For TiN (rock salt), the strain normal to the plane depends on the biaxial strain in the (001) plane. The search seeks a strain normal to the plane of −1.3 %, within 0.1 %. The calculations use LAMMPS 22 Jul 2025 with MEAM. The possible settings are -3, -1.5, +1.5 and +3 %. Values between them were not calculated.

A first calculation at −3 % yields 1.5 %.

The last result was too high. In general, a crystal that is stretched in a plane usually gets thinner across it. This led to +1.5 % as the next setting, with a result of −0.7 %.

A straight line through the last two runs reaches the target at about +2.7 %. The nearest available setting is +3 %. It gives −1.3 %.

This is within the tolerance, and the search ended.